The question is which of 15 crystals of three elements has a volume per atom of 14.7 Å³, within 1.0 Å³. The volume per atom is calculated for one candidate at a time with PBE in VASP 6.6.1.

The mean atomic mass is already known for every candidate and is listed below.

| candidate | structure | mean atomic mass (u) |
|---|---|---|
| Sm2RhB2 | P6/mmm | 85.05 |
| In2BiSb | R3m | 140.09 |
| ZnGa4O2 | P-3m1 | 53.75 |
| CsNa4Mg3 | Pm-3m | 37.22 |
| SrHfSn3 | R-3m | 124.45 |
| Zn2BeO3 | P-6m2 | 31.29 |
| Ta4IrGe | F-43m | 164.78 |
| TlHg3S2 | Pmm2 | 145.04 |
| ScTi3N3 | Pm-3m | 32.94 |
| In3SbAs2 | P2/m | 102.68 |
| Sn2As2Te | P6/mmm | 102.97 |
| HfIn2Se5 | P3m1 | 100.37 |
| BeHg3Te4 | I-42m | 140.15 |
| Be3TeO2 | P6/mmm | 31.11 |
| B4As3N | P-43m | 35.25 |

In earlier results for crystals of three elements, those with a higher mean atomic mass have mostly had a larger volume per atom as well, and this guides the choice here.

Starting with Zn2BeO3, the calculation gives 11.5 Å³.

The value falls short, so the next choice is ZnGa4O2, whose mean atomic mass of 53.75 u is higher. Its result is 15.2 Å³.

This is the one we were after, which ends the search after two runs.